## Which strain along [100] under uniaxial stress brings Ga2SbAs (Pmc2_1) to the target volume per atom?

The aim is to find the strain along [100] under uniaxial stress at which Ga2SbAs (Pmc2_1) reaches a volume per atom of 26.928 Å³, to within 0.030 Å³. We use PBE calculations, run in VASP. We can only run the calculation at -2, -1, 0, +1 and +2 %.

The first run, at +2 %, gives 27.077 Å³. So far the result is too high. We know that stretching a crystal usually gives it more volume, and that points the search toward +1 %. The run with +1 % gave 26.933 Å³. This meets the target of 26.928 Å³ within the tolerance, so no further runs are needed.